Using CP2K with PBE+D3, we calculate the band gap of 16 films that contain oxygen one at a time, until one reaches 1.331 eV within 0.200 eV.

Known values of the mean nearest-neighbour distance, taken from earlier calculations, are given for all candidates in the table.

| candidate | crystal structure | film | mean nearest-neighbour distance (Å) |
|---|---|---|---|
| Bi2SO2(100) | I4/mmm | 7.6 Å | 2.33 |
| TeO2(001) | P4_32_12 | 5.6 Å | 1.96 |
| MgCuO2(001) | – | 8 Å, Cu at the surface | 2.08 |
| BAsO4(100) | I-4 | 4.5 Å | 1.50 |
| MgZnO2(001) | – | 8 Å, Zn at the surface | 2.08 |
| SiGeO4(010) | Pc | 10.2 Å | 1.65 |
| Cd2As2O7(110) | C2/m | 5.6 Å | 1.82 |
| SnO2(001) | rutile | 9.6 Å | 2.03 |
| GeO2(001) | P4_12_12 | 7.2 Å | 1.73 |
| CdO(110) | rock salt | 10.0 Å | 2.31 |
| Sr2CuO3(001) | Immm | 12.7 Å | 2.16 |
| SrCO3(010) | Pnma | 10.3 Å | 1.54 |
| CuBiTeO(100) | P4/nmm | 4.0 Å | 2.30 |
| MgO(001) | – | 8 Å, Mg at the surface | 2.08 |
| Mg2ZnHgO4(110) | – | 8 Å, Hg at the surface | 2.11 |
| Al2O3(100) | C2/m | 5.8 Å | 1.80 |

For films that contain oxygen, earlier results mostly pair a larger mean nearest-neighbour distance with a smaller band gap. Candidates are picked with this in mind.

1. For MgO(001), the first candidate, the result is 3.910 eV.
2. The value lies above the target. Next is Bi2SO2(100), whose mean nearest-neighbour distance of 2.33 Å is larger, and it gives 1.528 eV.

This crystal is the one sought, so the search ends after two runs.